This section describes a search among 8 crystals with the rock-salt structure for an elastic constant C12 of 93 GPa, within a tolerance of 5 GPa. Each candidate was calculated in turn with GFN1-xTB as implemented in tblite 0.8.0.

The following table lists the mean nearest-neighbour distance of each candidate, taken from earlier calculations.

| candidate | mean nearest-neighbour distance (Å) |
|---|---|
| VC | 2.061 |
| TiC | 2.140 |
| PtSe | 2.655 |
| TiN | 2.093 |
| BAs | 2.257 |
| GeC | 2.199 |
| AgCl | 2.790 |
| AgBr | 2.929 |

In earlier results for crystals with the rock-salt structure, the mean nearest-neighbour distance and the elastic constant C12 mostly move in opposite directions, so that a larger mean nearest-neighbour distance goes with a lower elastic constant C12. We use this to pick candidates. The first candidate is VC, whose elastic constant C12 comes out as 117 GPa. This is too high, so the next candidate should have a larger mean nearest-neighbour distance. We chose GeC, with a mean nearest-neighbour distance of 2.199 Å, which gives 101 GPa. A linear estimate from the last two results places the target near a mean nearest-neighbour distance of 2.268 Å. The closest remaining candidate is BAs, at 2.257 Å, which gives 92 GPa. That matches the target of 93 GPa, so this is the crystal sought, found after three runs.